At which pressure does the shear modulus of NbC (rock salt) reach 228.1 GPa, within 0.7 GPa? We answer this with PBEsol calculations in VASP. The setting can take the values 0, 2, 4 and 6 GPa, and runs at intermediate settings are not possible.

We start at 0 GPa and obtain 222.4 GPa. Run one was made at the edge of the available settings. Its value was too low, which leaves settings on one side only. Setting 4 GPa comes next and gives 229.5 GPa. With the target bracketed by 0 GPa and 4 GPa, we choose 2 GPa in between and obtain 226.0 GPa. Neither 2 GPa nor 4 GPa meets the tolerance, although the target of 228.1 GPa lies between their results and the two settings are neighbours. The closest result is 229.5 GPa, from 4 GPa. Drawing a straight line between both results gives about 3.2 GPa for the target.